Tuning the lattice parameter c of TiSe2 (CdI2 type) by share of Se replaced by P

For TiSe2 (CdI2 type), which share of Se replaced by P gives a lattice parameter c of 5.783 Å, within 0.010 Å? Each run is a PBE+D3(BJ) calculation in VASP 6.6.1. The set of possible settings is fixed. It consists of 0, 5.56, 12.5 and 25 %.

First run: 5.56 %, giving 5.812 Å. The result exceeds the target. To find the direction, a second run is made at 12.5 %. Result: 5.753 Å. No setting meets the tolerance. 5.56 % and 12.5 % are neighbouring settings. The target 5.783 Å lies between their results, but neither result is close enough. The closer one is 5.56 %, with 5.812 Å. A straight line between the two results reaches the target at about 9.0 %.